**Strain normal to the plane of Fe2Ni (CdI2 type) as a function of biaxial strain in the (0001) plane**

Using PET-OMat-S in UPET, I searched for the biaxial strain in the (0001) plane at which Fe2Ni (CdI2 type) has a strain normal to the plane of 1.0 %, within 0.1 %. I can only run the calculation at the following settings: -2, -1, +1 and +2 %.

I started at -1 %, which gives 0.6 %.

So far the value is too low. Since a crystal that is stretched in a plane usually gets thinner across it, I moved to -2 %, which gives 1.0 %.

With 1.0 % at -2 %, the target is met after two runs.